The target was a minimum direct gap of 1.88 eV for YScAlN3 (P3m1), within 0.01 eV, reached by varying the biaxial strain in the (0001) plane. The calculations used r2SCAN in GPAW 26.7.0. Runs were possible only at -3, -2, -1 and 0 %.

The first run, at -1 %, gave 1.92 eV. One run above the target left the direction open, so the next was made at -3 %. It gave 1.83 eV. From a straight line through the last two points, the target lay at about -1.9 %. A run at the nearest available setting, -2 %, returned 1.88 eV. The result fell inside the tolerance, so no further runs were made. The search took three runs.